At which pressure does HfTi3Se8 (C2/m) have a density of 5.81 g/cm³, to within 0.01 g/cm³? Calculations with r2SCAN in VASP 6.6.1 are used to answer this. For now, the runs are limited to the settings 0, 0.5, 1, 1.5 and 2 GPa.

A first run at 2 GPa comes out at 5.99 g/cm³. So far the result is too high. It is known that pressure raises the density. Following this, the search moves to 1 GPa and obtains 5.91 g/cm³.

Using a straight line through the two latest results gives about -0.25 GPa, and the run at 0 GPa, the nearest setting, gives 5.81 g/cm³. With this result inside the tolerance, no further runs are needed.